## Matching the density of MoSeS (P6_3mc) to a target value through the strain along [1-100] under uniaxial stress

The aim is a density of 6.234 g/cm³ for MoSeS (P6_3mc), within 0.006 g/cm³. The strain along [1-100] under uniaxial stress required is searched for with PBE+D3(BJ) in VASP 6.6.1. No settings other than -0.8, 0, +0.8 and +1.6 % were considered in the runs.

Starting at +1.6 %, a value of 6.158 g/cm³ is obtained. So far the value is too low. +0.8 % is tried next, since stretching a crystal usually lowers its density. It gives 6.190 g/cm³. A straight line through the last two runs reaches the target at about −0.30 %. The nearest available setting, 0 %, gives 6.221 g/cm³. Since the last step fell short, the setting is moved further in the same direction, to −0.8 %. This yields 6.253 g/cm³. The target of 6.234 g/cm³ falls between the results for −0.8 % and 0 %, which are adjacent settings, yet neither result is within the tolerance. 0 % comes closest, at 6.221 g/cm³. A straight line between the two results gives about −0.32 %.